Our goal here is a transverse speed of sound of 3.452 km/s for ScInN2 (P3m1), within 0.030 km/s. We vary the share of In replaced by Ga and calculate each setting with r2SCAN+D3(BJ) in the unnamed code. We can only run calculations at 0, 33.3, 66.7 and 100 %, so those are the settings we have to work with.

Our first try is at 33.3 %, and it comes out at 3.218 km/s.
We're below the target, but with a single run we can't tell which direction helps. So we run at 100 % and get 3.663 km/s.
If we draw a straight line through the last two points, it reaches the target near 68 %. We run the closest available setting, 66.7 %, and get 3.444 km/s.
Close enough: the result sits within the tolerance, so the search ends here.